**Adjusting the share of Si replaced by Ge until Si5SnN8 (Pm) has the required refractive index**

Goal: find the share of Si replaced by Ge at which Si5SnN8 (Pm) has a refractive index of 2.135 (±0.008). All runs used r2SCAN in the unnamed plane-wave code. Runs are only available at 0, 40, 60, 80 and 100 %.

At 60 % the result is 2.161. That is too high, and one run doesn't tell which way to go, so I tried 100 %: 2.236. A linear estimate from the last two runs points to about 46 %, so I ran the nearest setting, 40 %: 2.132. That meets the target of 2.135 within the tolerance, so no further runs are needed.